## Which of the crystals of space group Pnma reaches a target band gap

The aim is to find, among 11 crystals of space group Pnma, a crystal with a band gap of 2.568 eV within 0.200 eV. Candidates are calculated one after another with HSE06@PBE in GPAW. These calculations start from structures that had already been relaxed with PBEsol.

The known values of the mean atomic mass for all candidates are as follows.

| candidate | mean atomic mass (u) |
|---|---|
| HfPbO3 | 87 |
| BiSI | 123 |
| SiO2 | 20 |
| SbF3 | 45 |
| CsSeCN | 59 |
| AlGaO3 | 29 |
| PbH2 | 70 |
| BaF2 | 58 |
| CaH2 | 14 |
| TaAgS3 | 77 |
| CdSeO3 | 48 |

Among crystals of space group Pnma, a higher mean atomic mass mostly goes with a smaller band gap, according to earlier results. The search uses this to choose the next candidate.

The search begins with BaF2. Its band gap is 9.352 eV. Since the value is too high, we turn to BiSI, with a higher mean atomic mass of 123 u. The result is 2.461 eV. With this result, the search has found its crystal after two runs.